# Selecting from crystals that contain selenium by minimum direct gap

The question was which of 11 crystals that contain selenium had a minimum direct gap of 1.389 eV, within 0.040 eV. The minimum direct gap was calculated for one candidate at a time with r2SCAN in VASP. These calculations were based on structures that had earlier been relaxed with PBEsol.

The following table lists the known mean atomic mass of each candidate.

| candidate | structure | mean atomic mass (u) |
|---|---|---|
| ZnCd4Se2S3 | Imm2 | 77 |
| Ge2Bi2Te4Se | Cm | 128 |
| In4Te2SeS | Cm | 103 |
| Mg7PbTe2Se6 | Amm2 | 69 |
| GaCu2BSe4 | I-4 | 65 |
| ZrSnSe4 | I-4 | 88 |
| Pb4Te2SeS | C2/m | 149 |
| MgSc4ZnSe8 | F-43m | 64 |
| Cd3HgSe4 | Pm | 107 |
| Zr3HfSe8 | P-43m | 90 |
| Bi3SbTe3Se3 | Cm | 137 |

For crystals that contain selenium, a higher mean atomic mass had mostly coincided with a smaller minimum direct gap in earlier results, so candidates were selected with this in mind.

The search began with Cd3HgSe4, which gave 0.625 eV. The result was too low. A candidate with a lower mean atomic mass was therefore chosen, GaCu2BSe4 at 65 u, and it gave 1.374 eV. With this result the crystal being looked for had been found, after two runs.